## How to set the biaxial strain in the (001) plane so that BN (zinc blende) reaches a chosen density

At what biaxial strain in the (001) plane does BN (zinc blende) reach a density of 3.520 g/cm³, to within 0.004 g/cm³? Calculations with PBEsol+D3(BJ) in SIESTA 5.4.2 can settle this. For this one, runs can be done at -0.5, 0, +0.5 and +1 % and nowhere in between.

A first calculation at +1 % comes out at 3.467 g/cm³. The value so far is too low. Since stretching a crystal usually lowers its density, the next setting to try is 0 %, and that gives 3.520 g/cm³. That meets the target within the tolerance, and the search ends here.